We have 13 films that contain silicon. We look for one with a work function of 4.87 eV, within 0.06 eV. Each candidate is calculated separately with PBEsol, using GPAW 26.7.0.

We already know the mean nearest-neighbour distance of every candidate from earlier calculations. The values are as follows.

```
candidate      crystal structure    film  mean nearest-neighbour distance (Å)
Ba2SiGe(010)                Amm2   7.5 Å                               2.9281
Si5Pb(11-20)                P3m1   6.0 Å                               2.3797
NaAlSi(100)               P4/nmm   6.2 Å                               2.7058
CaAlSi(11-20)              P-6m2   4.2 Å                               2.6334
Pd2SiGe(100)                P2_1   9.9 Å                               2.4664
NbW2Si6(001)                Fmmm  13.7 Å                               2.5752
Fe3Si(110)                 Fm-3m   7.8 Å                               2.3938
Ru2SiGe(001)                P2_1  14.3 Å                               2.4020
WSiGe(100)                  Cmcm   6.9 Å                               2.5408
NbFeCoSi(110)              F-43m   4.1 Å                               2.3592
WMoSi4(001)             I4_1/amd   7.8 Å                               2.5270
ScHfSi(11-20)           P6_3/mmc   4.7 Å                               2.8276
FeSiGe(010)                 Ima2   8.5 Å                               2.3500
```

Earlier results for films that contain silicon show that those with a larger mean nearest-neighbour distance mostly have a smaller work function. We use this to choose the next candidate.

Start with NbW2Si6(001). Its work function is 4.44 eV. The result lies below the target. So we turn to Pd2SiGe(100), which has a smaller mean nearest-neighbour distance of 2.4664 Å. Its value is 4.59 eV. This is too low. So we pick a crystal with a smaller mean nearest-neighbour distance: NbFeCoSi(110), with 2.3592 Å. It gives 4.30 eV. For NbFeCoSi(110) the value moved the wrong way. The rule of thumb fails here. The mean nearest-neighbour distance alone does not decide the result. We continue. We are too low. A crystal with a smaller mean nearest-neighbour distance should help. FeSiGe(010) has 2.3500 Å and gives 4.88 eV. This crystal is the one we were looking for.